Which of 10 crystals that contain nitrogen has an effective electron mass of 0.134 mₑ, to within 0.020 mₑ? To answer this, the effective electron mass is calculated for one candidate at a time, with PBE in VASP.

Previous calculations provide the band gap of each candidate, and the table below gathers them together.

| candidate | band gap (eV) |
|---|---|
| Nb3Al3N8 (R-3m) | 0.86 |
| Ge3Sn3N8 (P-6) | 0.56 |
| Al5Ga2InN8 (P-42m) | 2.37 |
| Al3InN4 (Pm) | 2.00 |
| Al3BN4 (Cmc2_1) | 3.73 |
| Sc2Al3InN6 (Cm) | 1.66 |
| Ti2SiN4 (I-42d) | 1.19 |
| Sc2Ga3InN6 (Cm) | 1.11 |
| ZnGeN2 (P2_1/c) | 1.49 |
| ScGa3In4N8 (Pm) | 0.48 |

Among crystals that contain nitrogen, a larger band gap has mostly gone together with a larger effective electron mass in earlier results, and this is used to choose among the candidates.

We start with ZnGeN2. Its effective electron mass is 0.172 mₑ.

As the result lies above the target, the next choice is Ti2SiN4, with a smaller band gap of 1.19 eV. It gives 0.953 mₑ.

With Ti2SiN4 the value moved in the wrong direction, which shows that band gap does not decide everything. The search continues. Since the value exceeds the target, the next candidate should have a smaller band gap. This is ScGa3In4N8, at 0.48 eV, which yields 0.086 mₑ.

From the last two results, a straight line suggests a band gap of about 0.52 eV. The remaining candidate closest to this is Ge3Sn3N8 (0.56 eV), giving 0.146 mₑ.

At 0.146 mₑ, the result for Ge3Sn3N8 is close enough to 0.134 mₑ, and four runs were needed to find it.